Using SevenNet-0 in SevenNet, the surface energy of 10 films that contain indium is calculated one candidate at a time until one lies within 0.04 J/m² of 1.16 J/m². The following table gives each candidate with its mean nearest-neighbour distance, taken from earlier calculations.

| candidate | crystal structure | film | mean nearest-neighbour distance (Å) |
|---|---|---|---|
| In3Sb2P(010) | Imm2 | 13.4 Å | 2.682 |
| GaInSbAs(11-20) | R3m | 8.8 Å | 2.563 |
| AlInAs2(11-20) | R3m | 10.4 Å | 2.509 |
| GaInTeS2(010) | Imm2 | 7.5 Å | 2.439 |
| LaInO3(001) | Pnma | 8.7 Å | 2.192 |
| AlIn2SbAs2(010) | Imm2 | 8.6 Å | 2.609 |
| InCuO2(11-20) | R3m | 6.9 Å | 1.980 |
| Ti2InN3(10-10) | P-3m1 | 8.0 Å | 1.972 |
| ScInN2(010) | Pmmn | 6.9 Å | 2.255 |
| ZrTiInN(11-20) | P-6m2 | 4.8 Å | 2.309 |

The choice is guided by earlier results for films that contain indium, in which a larger mean nearest-neighbour distance mostly coincides with a lower surface energy.

The search begins with ScInN2(010). Its surface energy is 0.72 J/m². The value is too low, so we turn to InCuO2(11-20), whose mean nearest-neighbour distance is smaller at 1.980 Å. Its result is 0.41 J/m². InCuO2(11-20) does not follow the expected trend: its result moved away from the target. Other factors besides the mean nearest-neighbour distance matter, and further candidates are calculated. Being below the target, this calls for a smaller mean nearest-neighbour distance. Ti2InN3(10-10), at 1.972 Å, gives 1.16 J/m². The crystal matches the target value 1.16 J/m² within the tolerance, which ends the search.